## Selecting among crystals of the CsCl type by electron–phonon coupling constant

Among 12 crystals of the CsCl type, the task is to find one with an electron–phonon coupling constant of 0.470, within 0.030. The electron–phonon coupling constant is calculated with r2SCAN in the unnamed plane-wave code, one candidate at a time.

From earlier calculations, the Drude plasma energy is already known for each candidate. The values are as follows.

```
candidate  Drude plasma energy (eV)
SrCd                            5.2
ZrRu                            4.8
BeNi                            6.5
MgAu                            9.0
YZn                             4.5
LuAu                            6.2
MgSc                            4.5
AlCo                            3.8
TaV                             8.2
HfOs                            4.0
LuAg                            5.6
LiIn                            8.1
```

The selection is guided by a trend seen in earlier results for crystals of the CsCl type: a higher Drude plasma energy mostly comes with a larger electron–phonon coupling constant. First, AlCo is calculated, giving 0.056. The result is below the target. We therefore move to a crystal with a higher Drude plasma energy, namely LuAu (6.2 eV), which gives 0.491. That value is close enough to 0.470, so this crystal is the one sought, found after two runs.